**Crystals of two elements with a given density**

The search seeks, among 14 crystals of two elements, one with a density of 8.024 g/cm³ to within 0.500 g/cm³, calculating each candidate in turn with PBEsol in the unnamed code.

Known values of mean atomic mass for the candidates are as follows.

| candidate | mean atomic mass (u) |
|---|---|
| FePd (C2/m) | 81 |
| LaCd (CsCl type) | 126 |
| Pt2Ge (P-62m) | 154 |
| Nb3C2 (P-3m1) | 61 |
| NaI (rock salt) | 75 |
| ZnSe (zinc blende) | 72 |
| Nb3Se4 (P6_3/m) | 85 |
| IrO2 (fluorite) | 75 |
| Cu2S (Pn-3m) | 53 |
| TiW7 (Pm-3) | 167 |
| Ge11C3 (Cm) | 60 |
| Hf2N (rutile) | 124 |
| YZn2 (cubic Laves) | 73 |
| NbZn2 (cubic Laves) | 75 |

In earlier results for crystals of two elements, those with a higher mean atomic mass mostly showed a higher density. Candidates are chosen with this in mind.

1. For IrO2, the first candidate, the density comes out as 12.692 g/cm³.
2. The value is too high. Cu2S is calculated next, because its mean atomic mass of 53 u is lower. The result is 4.570 g/cm³.
3. The last two results, joined by a straight line, point to a mean atomic mass near 62 u. Among those left, Nb3C2 at 61 u is closest, and it gives 7.866 g/cm³.

The search ends here, as this crystal fulfils the requirement.